Matching a target effective hole mass within crystals that contain aluminium

Problem: which of 9 crystals that contain aluminium has an effective hole mass of 0.253 mₑ, within 0.020 mₑ? The effective hole mass is calculated with mBEEF in VASP 6.6.1, one candidate at a time. Known band gaps of the candidates, from earlier calculations, are listed below.

```
candidate	band gap (eV)
ZnAlPS (R3m)	2.87
Al2CO (P-4m2)	1.59
Al2GaSbP2 (Imm2)	1.24
ScAlIn2N4 (P2/m)	1.32
Al2CS (P-4m2)	0.90
Al2GaP2N (Imm2)	1.21
AlAuS2 (P6_3/mmc)	2.18
ZnAlSbS (R3m)	0.53
LiAlS2 (P6_3/mmc)	2.70
```

Since earlier results for crystals that contain aluminium mostly pair a larger band gap with a larger effective hole mass, this trend directs the search.

The first candidate is AlAuS2, with an effective hole mass of 0.643 mₑ. Too high. Next is ZnAlSbS, chosen for its smaller band gap of 0.53 eV, and it gives 0.253 mₑ. Since this result meets the target within the tolerance, this crystal is the answer.